Searching crystals that contain oxygen for a wanted electronic permittivity

The aim is to find, among 11 crystals that contain oxygen, one with an electronic permittivity of 5.83, within 0.06. We calculate the electronic permittivity for one candidate at a time with LDA in Quantum ESPRESSO. All geometries were relaxed with r2SCAN first, and the values here were calculated on those. From earlier calculations, the candidates have the following values of band gap:

```
candidate,structure,band gap (eV)
Y2O3,P-3m1,4.1
BaZrO3,cubic perovskite,3.1
Sr2TiO4,I4/mmm,2.0
ZnO2,Pa-3,2.2
HfPbO3,R3m,3.0
SnPbO3,R3m,1.1
Ba2SrO3,Cmcm,2.5
KTaO3,cubic perovskite,2.1
BeO,wurtzite,7.7
PbTiO3,P4mm,1.8
KNbO3,R3m,2.3
```

Among crystals that contain oxygen, a larger band gap has mostly gone with a lower electronic permittivity in earlier results, and the search uses that as a guide.

First up is Sr2TiO4. Its electronic permittivity comes out at 5.03. Too low. We move to a smaller band gap and try SnPbO3 (1.1 eV), which gives 5.80. That matches the target of 5.83, so the search ends here.